One of 8 crystals of space group R3m that contain bromine is wanted with a Young's modulus of 21.95 GPa, within 2.00 GPa. Candidates are calculated one at a time with LDA, using SIESTA.

For every candidate, the formation energy is known from previous calculations, as the following table shows.

```
candidate  formation energy (eV/atom)
Zn2SbBr                       -0.1508
Zn2AsBr                       -0.3173
Mg2AsBr                       -0.8403
Mg2PBr                        -0.8453
Zn2PBr                        -0.3855
Zn2BiBr                       -0.0318
Hf2BrN2Cl                     -2.3509
Zr2BrN2Cl                     -2.2931
```

The choice is guided by a trend seen in earlier results for crystals of space group R3m that contain bromine: those with a higher formation energy mostly have a lower Young's modulus.

1. The calculation begins with Zn2AsBr and returns 39.16 GPa.
2. That is too high, so the next candidate should have a higher formation energy: Zn2BiBr, with -0.0318 eV/atom. It gives 20.58 GPa.

The result sits close enough to the target to settle the matter, and the search ends with this crystal after two runs.